**Which of the crystals of space group P4/mmm reaches the wanted elastic constant C12**

Among 11 crystals of space group P4/mmm, one with an elastic constant C12 of 65 GPa (tolerance 7 GPa) is wanted. Candidates are calculated singly with PET-MAD-S 1.6 in UPET 0.3.1.

Previous calculations provide the formation energy of every candidate, as listed below.

\begin{tabular}{lr}
\hline
candidate & formation energy (eV/atom) \\
\hline
Pt5Rh & -0.0240 \\
CsTlF2 & -2.3404 \\
CsRbF2 & -2.8700 \\
Ta3NbC4 & -0.7238 \\
AlSnS2F & -1.4768 \\
CsNaF2 & -2.6434 \\
CsKF2 & -2.8571 \\
NbIrRu2 & -0.3696 \\
Zr2TiZn & -0.1248 \\
TiInRu2 & -0.4543 \\
NaLiBr2 & -1.8460 \\
\hline
\end{tabular}

Previous results for crystals of space group P4/mmm show formation energy and elastic constant C12 rising together in most cases, with a higher formation energy usually paired with a higher elastic constant C12. This guides the selection.

The search begins with Ta3NbC4, whose elastic constant C12 is 247 GPa.

Above the target, so the search turns to a lower formation energy. CsRbF2, at −2.8700 eV/atom, yields 25 GPa.

The last two results, on a straight line, reach the target at a formation energy of about −2.4833 eV/atom. We take CsTlF2 (−2.3404 eV/atom), the nearest remaining, and get 30 GPa.

Too low. The next candidate, NaLiBr2, has a higher formation energy of −1.8460 eV/atom and gives 18 GPa.

For NaLiBr2, the result moved the wrong way. The formation energy is evidently not the only factor. Since the value is too low, we choose AlSnS2F, whose formation energy is higher at −1.4768 eV/atom. The result is 71 GPa.

This crystal meets the target of 65 GPa within tolerance, so the search stops.